### Which pressure brings the mean nearest-neighbour distance of NbRuN2 (P4/mmm) to a set value?

Which pressure gives NbRuN2 (P4/mmm) a mean nearest-neighbour distance of 2.135 Å, to within 0.001 Å? Runs with PBE in the unnamed plane-wave code settle the question. For this task, you pick your runs from 0, 3, 6, 9 and 12 GPa and from nothing else.

The first run, at 0 GPa, gives 2.158 Å. The current value is too high. From physics we know that pressure usually brings the atoms closer together, so 6 GPa is the sensible next choice. It yields 2.146 Å. From a linear estimate, the target lies at about 11.5 GPa. You run the nearest setting, 12 GPa, which gives 2.135 Å. The value is within the tolerance, and the search ends after three runs.

Here are all the runs so far, listed in the order in which they were done.

| pressure (GPa) | mean nearest-neighbour distance (Å) |
|---|---|
| 0 | 2.158 |
| 6 | 2.146 |
| 12 | 2.135 |